The task: among 11 crystals with the zinc-blende structure, find one whose volume per atom is 23.72 Å³, within 0.70 Å³. We run LDA in GPAW for one crystal at a time. The mean atomic mass is already known for every candidate. Here it is:

| candidate | mean atomic mass (u) |
|---|---|
| NbN | 53.5 |
| GaTe | 98.7 |
| CdS | 72.2 |
| HgO | 108.3 |
| InSb | 118.3 |
| InAs | 94.9 |
| AlSb | 74.4 |
| ZrC | 51.6 |
| AgCl | 71.7 |
| LaAs | 106.9 |
| GaSb | 95.7 |

Earlier results for crystals with the zinc-blende structure show that those with a higher mean atomic mass mostly have a larger volume per atom. We use this to guide the choice. We begin with AlSb and get 28.36 Å³. Too high. The next candidate should have a lower mean atomic mass. We choose NbN, whose mean atomic mass is 53.5 u, and get 12.76 Å³. Using a straight line through the last two results, we aim for a mean atomic mass near 68.2 u. The best match left is AgCl, at 71.7 u. It gives 24.13 Å³. The search is over after three runs: this crystal is the one we were looking for.